## Searching point defects in crystals that contain oxygen for a target change in volume per atom

Which of 9 point defects in crystals that contain oxygen has a change in volume per atom of 15.72 %, within 0.30 %? We calculate the change in volume per atom for one candidate at a time, with vdW-DF-C09 in SIESTA 5.4.2. Earlier calculations give the distance to the site's neighbours of each candidate. The table lists them.

| candidate | crystal structure | defect | mean distance to neighbours (Å) |
|---|---|---|---|
| MgZnO2 | P4/mmm | 25% In | 2.243 |
| SnO2 | Pa-3 | Ta-doped, cell of 24 atoms | 2.015 |
| WO3 | P6/mmm | 11.1% Si | 1.824 |
| GeO2 | rutile | 12.5% Pb | 2.119 |
| HfNbSiGeO8 | I-4m2 | 4.17% N | 1.692 |
| TiGeN2O | Cm | 8.33% C | 2.056 |
| InCuO2 | P6_3/mmc | 12.5% Sn, −3.6% biaxial strain in the (0001) plane | 2.124 |
| LaYTa2O8 | P2 | 12.5% Cl | 2.491 |
| Pb3O4 | P4_2/mbc | Ga-doped, cell of 28 atoms | 2.052 |

Among point defects in crystals that contain oxygen, a larger distance to the site's neighbours mostly goes with a larger change in volume per atom, according to earlier results. The search uses this to pick the next candidate.

The first candidate is MgZnO2 with 25% In. Its change in volume per atom comes out at 8.27 %.

The result is below the target. We turn to a crystal with a larger distance to the site's neighbours: LaYTa2O8 with 12.5% Cl, at 2.491 Å. Its result is 15.91 %.

The result is within the tolerance of the target value. This crystal is the answer.